### Finding the strain along [001] under uniaxial stress that gives GaIn (Aem2) the wanted mean nearest-neighbour distance

Let's find which strain along [001] under uniaxial stress brings the mean nearest-neighbour distance of GaIn (Aem2) to 2.6941 Å, within 0.0010 Å. The calculations use r2SCAN in VASP. Runs exist for -1.2, 0, +1.2 and +2.4 %. Those are the only settings we can pick from.

At 0 %, the first calculation comes out at 2.6848 Å.
The value so far is too low. We know that stretching a crystal usually moves its atoms apart, so the next setting should lie on the side that corrects this. That points to +1.2 %, which gives 2.6940 Å.
That is within the tolerance, so the search ends here, after two runs.